Finding the thickness of a film with (001) faces at which Ti (fcc) reaches a target density of states near the Fermi level

At what thickness of a film with (001) faces is the density of states near the Fermi level of Ti (fcc) 1.930 states/eV per atom, to within 0.004 states/eV per atom? We find out with PBEsol calculations in VASP. Runs are possible only at 6.1, 10.1, 14.2 and 18.3 Å.

The first run, at 18.3 Å, gives 1.842 states/eV per atom. The first run uses the setting at one end of the range and gives a value that is too low. Only settings on one side remain, so 10.1 Å comes next. It gives 1.930 states/eV per atom. The result is close enough to the target of 1.930 states/eV per atom. The search stops here.